Locating a target density within crystals of two elements

The question is which of 9 crystals of two elements has a density equal to 2.618 g/cm³ to within 0.600 g/cm³. Candidates are calculated one after another with PBE, using VASP 6.6.1.

Known values of mean atomic mass for all candidates:

| candidate | structure | mean atomic mass (u) |
|---|---|---|
| TaW | I4_1/amd | 182 |
| KSb | P2_1/c | 80 |
| PbSe | rock salt | 143 |
| AgBi2 | P6/mmm | 175 |
| Y2Zn17 | R-3m | 68 |
| Li2Se | antifluorite | 31 |
| YRh | CsCl type | 96 |
| FePt3 | C2/m | 160 |
| Ta2O5 | Pmmn | 63 |

Earlier results for crystals of two elements show that those with a higher mean atomic mass mostly have a higher density. This guides the choice of candidates.

1. Run 1, AgBi2: 10.106 g/cm³.
2. The value is too high. KSb, with its lower mean atomic mass of 80 u, is calculated next and yields 3.355 g/cm³.
3. Linear estimate: target at mean atomic mass ≈ 70 u. Nearest remaining candidate: Y2Zn17, mean atomic mass 68 u. Result: 6.988 g/cm³.
4. Y2Zn17 moves the result in the wrong direction. The rule based on mean atomic mass does not hold in this case, and the search is continued. Since the value exceeds the target, the search moves to a lower mean atomic mass. Li2Se, at 31 u, gives 2.848 g/cm³.

The result agrees with the target of 2.618 g/cm³ within the tolerance. This crystal is therefore the one sought, found after four runs.